The aim was a band gap of 2.186 eV for TaO2F (P4_2/mmc), within 0.010 eV, by adjusting the biaxial strain in the (001) plane. All runs were PBE calculations in CP2K 2026.2. I should mention that I'm limited to -3, -1.5, 0, +1.5 and +3 %, and runs at any other setting aren't possible.

I started at 0 %, which gave 2.074 eV. Too low, then, though from one point there's no telling which way to go. I therefore did a second run at +1.5 %, which came out at 2.008 eV. Fitting a straight line to the last two runs points to about -2.5 %. The run at -3 %, as close to that as the settings allow, gave 2.191 eV. That falls within the tolerance, so no further runs were needed.